### Tuning the volume per atom of SiO2 (P6_3/mmc) by strain along [0001] under uniaxial stress

Sought: the strain along [0001] under uniaxial stress that gives SiO2 (P6_3/mmc) a volume per atom of 17.25 Å³ ± 0.01 Å³. Method: Vashishta. Program: LAMMPS 22 Jul 2025. Calculations are available only at -0.8, 0, +0.8 and +1.6 %.

The first run, at 0 %, gives 17.14 Å³. It is known that stretching a crystal usually gives it more volume. As the value so far is too low, the search continued with +1.6 %. The result was 17.35 Å³.

A straight line through the last two results puts the target near +0.84 %. At +0.8 %, the nearest setting available, the value is 17.25 Å³. This meets the target within the tolerance. No further runs were made.